**Looking among crystals that contain fluorine for one with a given maximum zone-centre phonon frequency without LO shift**

To find a crystal among 11 crystals that contain fluorine with a maximum zone-centre phonon frequency without LO shift of 517.67 cm⁻¹ (within 40.00 cm⁻¹), I calculated candidates one at a time using r2SCAN in VASP 6.6.1.

Earlier calculations give the volume per atom of every candidate, listed below.

```
candidate            structure  volume per atom (Å³)
BaGeF6                    R-3m                  13.8
CsAsF6                    R-3m                  17.4
Cs3TeF                   Pm-3m                  40.0
GaH2F                   P4/mmm                  11.2
K2MgF4                  I4/mmm                  14.6
KMgF3         cubic perovskite                  12.5
TlF                  rock salt                  21.5
CsF                  rock salt                  27.2
Sr2Ti2Sb2OF2            I4/mmm                  19.7
RbO3F                      R3m                  18.9
MgF2                  fluorite                   9.8
```

For crystals that contain fluorine, earlier results suggest that a larger volume per atom usually comes with a lower maximum zone-centre phonon frequency without LO shift, so the choice follows that trend.

The first candidate is TlF, and its maximum zone-centre phonon frequency without LO shift comes out as 63.48 cm⁻¹. Since the result is below the target, I picked BaGeF6, with a smaller volume per atom of 13.8 Å³, and got 626.82 cm⁻¹. A straight line through the last two results puts the target at a volume per atom of about 15.3 Å³. Of those left, K2MgF4 comes nearest (14.6 Å³), and it gives 505.39 cm⁻¹. It falls within the tolerance, so the crystal has been found.